## Reaching a target density in Ti (P6/mmm) by varying the pressure

The aim is to find the pressure at which the density of Ti (P6/mmm) reaches 4.724 g/cm³, within 0.020 g/cm³. Calculations with spline MEAM in LAMMPS 22 Jul 2025 are used to answer this. Only the settings 0, 3, 6 and 12 GPa were available for the runs.

At 6 GPa, the first calculation gives a value of 4.822 g/cm³. At this point the result is too high. It is known that pressure raises the density. This points the search toward 0 GPa, where the value is 4.610 g/cm³. According to a straight line through the previous two runs, the target lies at about 3.2 GPa. At 3 GPa, the setting closest to this, the calculation gives 4.727 g/cm³. The value is close enough to the target, and the search ends after three runs.

The runs discussed above are summarized below, listed in the sequence in which they were made.

<table>
<tr><th>pressure (GPa)</th><th>density (g/cm³)</th></tr>
<tr><td>6</td><td>4.822</td></tr>
<tr><td>0</td><td>4.610</td></tr>
<tr><td>3</td><td>4.727</td></tr>
</table>